Matching a required elastic constant C12 within a set of crystals that contain lanthanum

Among 8 crystals that contain lanthanum, a crystal with an elastic constant C12 of 29 GPa (tolerance 2 GPa) was sought. Each candidate was calculated in turn with PBEsol in VASP.

The table below records the volume per atom of each candidate, as obtained in earlier calculations.

| candidate | structure | volume per atom (Å³) |
|---|---|---|
| LaIrSi3 | I4mm | 17.785 |
| La3In | Cu3Au type | 30.670 |
| KLaZr2O6 | P4/mmm | 13.918 |
| La2ZnO4 | I4/mmm | 13.574 |
| LaH2 | fluorite | 14.570 |
| LaAl3Pd2 | P6/mmm | 18.208 |
| LaYO3 | P3m1 | 14.625 |
| La3PbC | Pm-3m | 27.589 |

For crystals that contain lanthanum, earlier results indicated that the elastic constant C12 was mostly lower where the volume per atom was larger. The search made use of this.

The initial candidate, LaH2, yielded an elastic constant C12 of 54 GPa.

Too high. The next candidate, LaAl3Pd2, had a larger volume per atom (18.208 Å³) and gave 68 GPa.

The result for LaAl3Pd2 moved away from the target, contrary to the rule of thumb, so the volume per atom was not all that counted. The search continued. To bring the value down, a larger volume per atom was needed. La3PbC, at 27.589 Å³, was calculated and returned 30 GPa.

This crystal matched the requirement, and the search ended after three runs.